# Screening crystals that contain oxygen for a target value of the density

Among 10 crystals that contain oxygen, one is sought whose density equals 8.320 g/cm³ within 0.100 g/cm³. The candidates are calculated one after the other with SevenNet-l3i5 in SevenNet.

For each candidate, the already known mean atomic mass is listed below.

| candidate | structure | mean atomic mass (u) |
|---|---|---|
| YAlSi2O7 | C2 | 26 |
| Zr2HfTiO8 | Pmm2 | 45 |
| SrAl2B2O7 | R32 | 23 |
| ZrSnPb2O6 | Fm-3m | 72 |
| Ba2YNbO6 | Fm-3m | 55 |
| Li2MnO2 | P-3m1 | 20 |
| VWO5 | Cc | 45 |
| ZrO2 | rutile | 41 |
| BaHfAl2O6 | Imm2 | 47 |
| ScGaO3 | R3c | 33 |

Since earlier results for crystals that contain oxygen show that a higher mean atomic mass mostly accompanies a higher density, this relation serves as a guide in choosing among the candidates.

The first candidate is YAlSi2O7, whose density comes out as 3.807 g/cm³.

The value is too low. Taking ZrSnPb2O6 next, whose mean atomic mass is 72 u and thus higher, gives 8.269 g/cm³.

This crystal therefore satisfies the condition, and the search ends after two runs.